The task is to find, among 9 crystals that contain selenium, one with a minimum direct gap of 1.483 eV, within 0.050 eV. Candidates are calculated one by one with HSE06@PBE in GPAW. Structures: relaxed first with PBEsol, a separate method. For each candidate the mean atomic mass is available in advance:

| candidate | mean atomic mass (u) |
|---|---|
| Mg8SeS7 (P3m1) | 31.1 |
| Ge6Te2Se3S (Pm) | 80.0 |
| Zr3HfSe8 (I-42m) | 90.3 |
| MgZn3Se4 (P3m1) | 67.0 |
| Cd2SeS (P-4m2) | 84.0 |
| Zn2CdSe3 (P3m1) | 80.0 |
| NaBiTeSe (R3m) | 109.6 |
| Zn3HgSe4 (Pm) | 89.1 |
| Mg4TeSe2S (Pm) | 51.9 |

For crystals that contain selenium, a higher mean atomic mass mostly goes with a smaller minimum direct gap. We use this to pick the next candidate. Start with Zn2CdSe3. Result: 1.737 eV. Too high. Next comes a crystal with a higher mean atomic mass, Cd2SeS (84.0 u). Result: 1.633 eV. Since the result is too high, the next candidate has a higher mean atomic mass. This is Zn3HgSe4, with 89.1 u. Its result: 1.464 eV. The tolerance is met, so this is the crystal we wanted.